We seek the share of Fe replaced by Mg for which the calculated lattice parameter a of FeO (rock salt) equals 4.2771 Å within 0.0030 Å. All runs use mBEEF in VASP. Runs can be carried out at 0, 25, 50, 75 and 100 %, and at no other setting.

A first calculation at 50 % gives 4.2489 Å. With the value below the target and no trend yet known, the next run is at 100 %. It yields 4.1954 Å. The last two results, joined by a straight line, meet the target at about 24 %. At 25 %, the available setting closest to this, the result is 4.2694 Å. The last step went in the right direction but not far enough. The next run is at 0 %, further on, and gives 4.2757 Å. This is within the tolerance, so the search ends.

The table below lists all runs described above, in the order in which they were made.

| share replaced (%) | a (Å) |
|---|---|
| 50 | 4.2489 |
| 100 | 4.1954 |
| 25 | 4.2694 |
| 0 | 4.2757 |